SnSiO4 (Cmmm): the biaxial strain in the (001) plane required for a prescribed density

We sought the biaxial strain in the (001) plane at which the density of SnSiO4 (Cmmm) reaches 5.929 g/cm³, within 0.010 g/cm³, using rigid-ion Morse calculations in LAMMPS 22 Jul 2025. Runs can be carried out only at -2, -1, 0, +1 and +2 %, with no intermediate settings.

The search starts at 0 % with a result of 5.787 g/cm³.

It is known that stretching a crystal usually lowers its density. As the value reached so far is too low, the search moves to the side this points to, where -1 % gives 5.859 g/cm³.

According to a linear estimate from the last two runs, the target is reached at about -2.0 %. At -2 %, the closest available setting, we find 5.931 g/cm³.

This agrees with the target of 5.929 g/cm³ within the tolerance, and the search therefore ends here.